The search seeks, among 11 crystals that contain scandium, one with a band gap of 2.28 eV to within 0.09 eV, calculating each candidate in turn with PBEsol in Quantum ESPRESSO.

The candidates, with their known mean atomic mass:

| candidate | mean atomic mass (u) |
|---|---|
| ScGa2BN4 (Cm) | 31.4 |
| ScAuSi (P-62m) | 90.0 |
| ScB4As5 (R3m) | 46.3 |
| ScN (zinc blende) | 29.5 |
| Sc3PbC (Pm-3m) | 70.8 |
| ScCuW2O8 (C2/c) | 50.3 |
| Y4ScInN6 (P-6m2) | 50.0 |
| Sc2AlGa3N6 (P3m1) | 34.2 |
| Na2ScAgF6 (Fm-3m) | 31.3 |
| Sc2AlN3 (Imm2) | 26.5 |
| YSc3Al2O9 (P3m1) | 28.1 |

The choice is guided by earlier results for crystals that contain scandium, in which the band gap is mostly smaller where the mean atomic mass is higher.

The first candidate, ScGa2BN4, gives a band gap of 2.12 eV.

To raise the result, YSc3Al2O9, with a lower mean atomic mass of 28.1 u, is calculated next: 2.95 eV.

To lower the result, Na2ScAgF6, with a higher mean atomic mass of 31.3 u, is calculated next: 1.89 eV.

Too low, so the search turns to a lower mean atomic mass, choosing ScN (29.5 u), which gives 2.37 eV.

ScN gives 2.37 eV, meeting the target after four runs.